# Identifying, among crystals that contain platinum, a crystal with a specified degree of spin polarisation near the Fermi level

The aim here is to identify, among 9 crystals that contain platinum, a crystal whose degree of spin polarisation near the Fermi level equals 78 % within 1 %. Candidates are calculated one after another with LDA in GPAW 26.7.0. The structures used here are those obtained from a previous relaxation with PBE+D3(BJ).

The mean atomic mass of each candidate, already known, is listed in the following table.

| candidate | structure | mean atomic mass (u) |
|---|---|---|
| VPtTe4 | P2/m | 126 |
| VPt2Te2Se4 | P-3m1 | 112 |
| VPt2Se6 | C2/m | 102 |
| VPtS4 | P2/m | 62 |
| VPtSe4 | P2/m | 94 |
| VPt2Te6 | C2/m | 134 |
| HfVPtTe6 | P3m1 | 132 |
| VPtSe2S2 | P-3m1 | 78 |
| VPt2S6 | C2/m | 70 |

The choice is guided by a trend in earlier results for crystals that contain platinum: those with a higher mean atomic mass mostly show a lower degree of spin polarisation near the Fermi level.

For VPt2Te6, the first candidate, the calculation yields 50 %. The result lies below the target. A candidate with a lower mean atomic mass is therefore selected, namely VPt2S6, at 70 u, and its calculation yields 78 %. This crystal thus satisfies the criterion, and the search ends here.